# SrTiO3 (Amm2): reaching a target density by varying the biaxial strain in the (010) plane

Using MACE 0.3.16 with MACE-MPA-0, we search for the biaxial strain in the (010) plane at which the density of SrTiO3 (Amm2) equals 5.082 g/cm³ to within 0.010 g/cm³. We are restricted here to a fixed set of settings, namely -2, -1, 0, +1 and +2 %.

We start with 0 % and obtain 4.928 g/cm³.

We know that stretching a crystal usually lowers its density. With the current value too low, this points to -2 % as the next setting, and the run there gives 5.076 g/cm³.

The result is within the tolerance of the target value, so no further runs are needed. In total the search took two runs.